Adjusting strain along [100] under uniaxial stress to obtain a given transverse strain for HfTiO4 (P-42_1m)

Using VASP with PBE, I determine at which strain along [100] under uniaxial stress the transverse strain of HfTiO4 (P-42_1m) is 0.34 %, to within 0.04 %. The set of settings I can compute is fixed to -1, -0.5, +0.5 and +1 %, and no other setting can be checked.

At +1 %, the first calculation yields -0.36 %.

The last run left the value too low. Given that a crystal that is stretched in one direction usually shrinks across it, the next setting should be +0.5 %. With it I get -0.18 %.

A straight line through the last two runs reaches the target at about -0.94 %. The nearest available setting is -1 %, which gives 0.35 %.

This is close enough to 0.34 %, so no further run is needed.